Calculations with LDA in GPAW 26.7.0 were run on 11 crystals that contain beryllium, one at a time, to find one whose minimum direct gap reached 4.2 eV within 0.1 eV. The calculations started from structures already relaxed with r2SCAN.

Candidates, with their mean atomic mass already known:

```
candidate     structure  mean atomic mass (u)
BeSe        zinc blende                  44.0
MgBeSe2            P3m1                  47.8
Be2C       antifluorite                  10.0
Zn2BeSe2S          Imm2                  55.0
MgBeC4             Cmmm                  13.6
BeS         zinc blende                  20.5
Lu2BeP2S          P-6m2                  75.5
ZnBeGe2N4           I-4                  34.5
Be4S3O            P-43m                  18.5
Be5CdTe6           P31m                  76.9
Zn3BeSeS3           R3m                  47.5
```

Earlier results for crystals that contain beryllium showed that those with a higher mean atomic mass mostly had a smaller minimum direct gap. This guided the choice of candidates.

Started with MgBeSe2, which gave 2.5 eV. Too low, so a crystal with a lower mean atomic mass was taken next: MgBeC4 (mean atomic mass 13.6 u). It gave 2.8 eV. Result too low. Moved to a lower mean atomic mass with Be2C (10.0 u): 4.2 eV. That matched the target of 4.2 eV within the tolerance, and the search among crystals stopped here.